We search 11 crystals that contain boron for a maximum zone-centre phonon frequency without LO shift of 613.4 cm⁻¹ within 20.0 cm⁻¹, running PBE in SIESTA 5.4.2 on one candidate after another. The following table gives the volume per atom of the candidates, taken from earlier calculations.

| candidate | volume per atom (Å³) |
|---|---|
| InBAsP (Pmm2) | 19.81 |
| AlBN2 (P3m1) | 8.41 |
| YB2 (P6/mmm) | 12.09 |
| Li3InB (Pm-3m) | 16.65 |
| Mg3InB (Pm-3m) | 20.22 |
| NiB (NiAs type) | 8.60 |
| ScBN2 (R-3m) | 8.49 |
| BN (zinc blende) | 6.00 |
| LiAuSi2B2 (P-3m1) | 13.57 |
| ScBN2 (R3m) | 10.14 |
| ScBO3 (R-3c) | 10.19 |

Earlier results show a trend within crystals that contain boron. A larger volume per atom mostly comes with a lower maximum zone-centre phonon frequency without LO shift, which points to the next candidate. First, AlBN2 yields 1014.9 cm⁻¹. Above target. Next comes Li3InB, with a larger volume per atom (16.65 Å³), and the result is 620.8 cm⁻¹. That result matches the target within the tolerance, and this crystal is the one the search looks for.